The search covers 11 crystals that contain nitrogen. The goal is an effective hole mass of 1.72 mₑ, within 0.05 mₑ. One by one, candidates get an r2SCAN calculation in VASP. The atom positions and cell shapes come from an earlier relaxation with PBE.

For each candidate, the band gap comes from earlier calculations. They are listed here.

```json
[
  {"candidate": "AlGa4P4N (Cm)", "band gap (eV)": 0.75},
  {"candidate": "Y3Al3In2N8 (Cm)", "band gap (eV)": 1.78},
  {"candidate": "ScGaN2 (Cm)", "band gap (eV)": 2.90},
  {"candidate": "Sc5In2N7 (R-3m)", "band gap (eV)": 1.16},
  {"candidate": "Mg2SiSnN4 (I-4)", "band gap (eV)": 2.49},
  {"candidate": "YSc2AlN4 (Cccm)", "band gap (eV)": 0.86},
  {"candidate": "YScN2 (P4/mmm)", "band gap (eV)": 0.45},
  {"candidate": "ScAlInN3 (Imm2)", "band gap (eV)": 2.33},
  {"candidate": "Al3In2BN6 (P3m1)", "band gap (eV)": 0.48},
  {"candidate": "CaLi3MnN3 (R-3)", "band gap (eV)": 1.45},
  {"candidate": "HfSi4PbN8 (P1)", "band gap (eV)": 1.17}
]
```

For crystals that contain nitrogen, earlier results point one way. When the band gap is larger, the effective hole mass is mostly larger too. That helps decide which candidate to try. The first candidate is ScAlInN3. Its effective hole mass comes out at 0.52 mₑ. Too low. ScGaN2 has a larger band gap, namely 2.90 eV, so it comes next. It gives 1.71 mₑ. That is close enough to 1.72 mₑ. The search among the crystals ends here.